# Selecting from crystals of three elements by minimum direct gap

Which of the 10 crystals of three elements reaches a minimum direct gap of 1.4 eV, within 0.1 eV? To answer this, HSE06@PBE calculations in GPAW are run for one candidate at a time. The crystal structures had been relaxed with PBEsol before these calculations. For every candidate, the known mean atomic mass is given in the following table.

\begin{tabular}{lr}
\hline
candidate & mean atomic mass (u) \\
\hline
Mg5ZnSe6 (C2/m) & 55.06 \\
MgZnO2 (I-42d) & 30.42 \\
Mg3Se2S (P3m1) & 43.82 \\
CaZnO2 (Pmmn) & 34.36 \\
Zn2CdO3 (P6\_3mc) & 48.53 \\
BaSr2Sb2 (Cmc2\_1) & 111.22 \\
Ga2BiN3 (Cm) & 65.07 \\
Ga3AlAs4 (Pm) & 66.98 \\
Si3Ge4Sn (P-43m) & 61.69 \\
Zn3SnO4 (Cm) & 47.36 \\
\hline
\end{tabular}

The choice draws on earlier results for crystals of three elements: those with a higher mean atomic mass mostly show a smaller minimum direct gap. Starting with BaSr2Sb2, the calculation gives 1.1 eV. Too low. Next comes Ga3AlAs4, whose mean atomic mass is lower, at 66.98 u, and its result is 1.4 eV. Its value matches the target of 1.4 eV within the tolerance, so the search ends here.